The task: find, among 11 crystals of space group R32, a crystal whose band gap comes within 0.200 eV of 4.118 eV. GPAW computes one candidate after the other with LDA. Before these calculations, PBEsol relaxes the crystal structures.

The search can draw on the mean atomic mass, known for all candidates and listed below.

| candidate | mean atomic mass (u) |
|---|---|
| AlInO3 | 38.0 |
| AlGaO3 | 28.9 |
| KLiNb2O6 | 32.8 |
| Pb5Sb | 193.0 |
| Ta3Nb3Sn2 | 132.4 |
| Co5Pd | 66.8 |
| SiO2 | 20.0 |
| MgSnO3 | 38.2 |
| Zr3Hf3C2N2 | 86.1 |
| ScAl2InO6 | 31.0 |
| CdSnO3 | 55.8 |

Earlier results for crystals of space group R32 show that those with a higher mean atomic mass mostly have a smaller band gap. This trend guides the choice of candidates.

The first candidate is Zr3Hf3C2N2, and its band gap comes out at 0.000 eV. Too low. We turn to SiO2, whose mean atomic mass is lower at 20.0 u, and obtain 5.492 eV. A linear estimate from the last two results points to a mean atomic mass near 36.5 u. The closest candidate left is AlInO3, at 38.0 u, which yields 2.471 eV. A linear estimate places the target at a mean atomic mass of about 28.2 u. The candidate nearest to that is AlGaO3, at 28.9 u, and it gives 4.038 eV. This crystal fits the target, and the search finishes after four runs.